Search among crystals that contain mercury for a target effective electron mass

Among 13 crystals that contain mercury, one with an effective electron mass of 0.140 mₑ is sought. The tolerance is 0.009 mₑ. Candidates are calculated one after another with LDA in VASP. Earlier calculations give the band gap for every candidate. They are listed below.

```
candidate      structure  band gap (eV)
MgCd2HgSe4         I-42m           0.57
ZnCdHgS3            Imm2           0.56
MgZn3Hg2Se6         P31m           0.49
Mg2CdHg2Te5        I-4m2           0.52
HgPbSe2             P3m1           0.32
CsHgSbSe2S        Cmc2_1           0.91
Zn5HgS6             P3m1           0.89
Mg2ZnCd2HgTe6         C2           0.93
Zn5CdHg2Te8           Pm           0.46
CsHgSbSe3         Cmc2_1           0.81
CsHgSbS3          Cmc2_1           1.17
Li3Hg2SbO6          C2/m           0.66
MgZnCdHgTe4          I-4           0.75
```

For crystals that contain mercury, earlier results link band gap and effective electron mass. A higher value of one mostly comes with a higher value of the other. The choice of candidates follows this. CsHgSbS3 is calculated first. It gives 0.278 mₑ. The result is too high. So the search turns to a smaller band gap. The choice is MgZnCdHgTe4, at 0.75 eV. Its result is 0.068 mₑ. The straight line through the last two results points to a band gap of about 0.89 eV. The next candidate is Zn5HgS6, at 0.89 eV. Its value is 0.145 mₑ. This is within the tolerance. This crystal is the one sought.